# Which biaxial strain in the (0001) plane brings ZrSiC2 (R3m) to the target minimum direct gap?

Using PBEsol in Elk, we look for the biaxial strain in the (0001) plane at which ZrSiC2 (R3m) has a minimum direct gap of 1.037 eV, give or take 0.010 eV. The crystal structures used here had been relaxed beforehand with PBE. The settings we can compute are limited to 0, +1.5, +3 and +4.5 %.

The first run, at +3 %, gives 1.112 eV. Too high so far. Since one run gives no direction, we add a run at 0 % and get 0.976 eV. Following a straight line through the last two runs, the target falls at about +1.3 %. So the next run is at +1.5 %, the nearest available setting, giving 1.042 eV. That falls within the tolerance, which finishes the search after three runs.